Which of 14 crystals that contain cadmium has a density of 4.35 g/cm³, within 0.20 g/cm³? To find out, I calculated the density of the candidates one at a time with r2SCAN-L in VASP.

The known values of mean atomic mass for the candidates are these:

```
candidate,mean atomic mass (u)
Ga2CdGeAs4 (I-42m),78.02
CdCuAgGeTe4 (I-4),108.36
CdCu2SnSe4 (I-42m),84.26
AlCd2AgS4 (I-42m),60.99
MgCdSe2 (P-3m1),73.66
CdAg2SnSe4 (I-42m),95.34
ZnAlCdAgS4 (I-4),55.11
Zn4CdSe3S2 (I-4m2),67.50
MgCdTe2 (P-3m1),97.98
CdO (CsCl type),64.20
Cd2Cu (antifluorite),96.12
Cd8Cu3Pt (Pm-3m),107.08
Ga2CdSiAs4 (I-42m),72.45
CdCu2GeTe4 (I-42m),102.82
```

In earlier results for crystals that contain cadmium, the mean atomic masses and densities mostly rise together, a higher mean atomic mass going with a higher density. I used this when choosing among the candidates.

The first calculation, for MgCdTe2, gave 5.96 g/cm³. The result being too high, the next candidate was Ga2CdGeAs4, which has a lower mean atomic mass (78.02 u). It gave 5.33 g/cm³. Since this exceeds the target, I turned to a crystal with a lower mean atomic mass, namely CdO (64.20 u), and obtained 8.62 g/cm³. Against the rule of thumb, CdO took the value away from the target, which shows that the mean atomic mass is not all that counts. The search continued from there. To bring the value down, the next crystal needed a lower mean atomic mass. I took ZnAlCdAgS4, with 55.11 u, and the result was 4.19 g/cm³. That result identifies the crystal I was looking for, and no further candidates were examined.